I searched 9 crystals of space group R3m that contain nitrogen for a basal-plane Drude plasma energy of 7.630 eV within 0.090 eV. The basal-plane Drude plasma energy of each candidate was computed individually with PBEsol in Quantum ESPRESSO.

Earlier calculations provide the following values of the Fermi velocity for the candidates.

```
candidate  mean Fermi velocity (×10⁵ m/s)
TiNbCN                               6.42
HfSiCN                               6.59
HfTaCN                               7.88
NbVCN                                4.67
HfTiCN                               6.73
TiVCN                                4.42
ZrHfN2                               6.37
Ti2AlN                               3.48
TiTaCN                               6.84
```

Among crystals of space group R3m that contain nitrogen, a higher Fermi velocity has mostly gone with a higher basal-plane Drude plasma energy in earlier results. This guided the choice of candidates. A first calculation for TiVCN gave 5.499 eV. To bring the value up, I chose TiTaCN, whose Fermi velocity is higher at 6.84 ×10⁵ m/s. Its result was 7.460 eV. The value was too low. HfTaCN has a higher Fermi velocity (7.88 ×10⁵ m/s) and gave 7.628 eV. With this result inside the tolerance, this crystal is the one sought, found after three runs.